Which of 12 crystals of 5 elements has an effective electron mass of 2.13 mₑ, within 0.08 mₑ? I worked through them one at a time with WC calculations in GPAW. Before these calculations, the geometries had already been relaxed with PBEsol. From earlier calculations I already had the band gap of each candidate:

```
candidate              band gap (eV)
Li4Ti2SiPbO10 (P-4m2)           1.85
Mg2Cd2Te2SeS (Pmm2)             1.09
ScZnAlSnN4 (Pm)                 0.78
Li4Ti2SiSnO10 (P-4m2)           3.26
Li4Ti2SiGeO10 (P-4m2)           3.47
ScAlGaInO6 (R3)                 3.02
HfSiGePbO8 (Imm2)               0.77
ScAlGaIn3N6 (Cm)                0.93
HfSiGeSnO8 (Imm2)               1.96
Mg3HgTe2SeS (P3m1)              0.41
GaInP2N4O2 (P1)                 3.08
MgHfZnSnO6 (R3)                 3.09
```

I chose the next candidate using a trend from earlier results: for crystals of 5 elements, a larger band gap mostly means a larger effective electron mass. For ScZnAlSnN4, my first candidate, the effective electron mass is 0.18 mₑ. That is too low. The next candidate has a larger band gap. It is Li4Ti2SiGeO10, at 3.47 eV, and it gives 2.15 mₑ. That does it: Li4Ti2SiGeO10 gives 2.15 mₑ, close enough to 2.13 mₑ. It took two runs.